I looked for the shear strain between [100] and [010] at which the band gap of InOF (Fddd) hits 1.411 eV (tolerance 0.010 eV), using PBEsol in the unnamed code. Runs are only available at 0, +2.25, +4.5 and +6.75 %.

The first run, at 0 %, gives 1.461 eV. The value from the first run, at the edge of the available settings, is too high. That leaves one direction only, and +2.25 % gives 1.439 eV. The last two runs, joined by a straight line, put the target near +5.1 %. The closest available, +4.5 %, gives 1.380 eV. No setting reaches 1.411 eV within the tolerance. +2.25 % and +4.5 % are neighbours and bracket it, but both miss. The closest is +2.25 % with 1.439 eV, and a straight line between the two results crosses 1.411 eV at about +3.3 %.

Full list of runs, in the order in which they were done:

| strain (%) | band gap (eV) |
|---|---|
| 0 | 1.461 |
| 2.25 | 1.439 |
| 4.5 | 1.380 |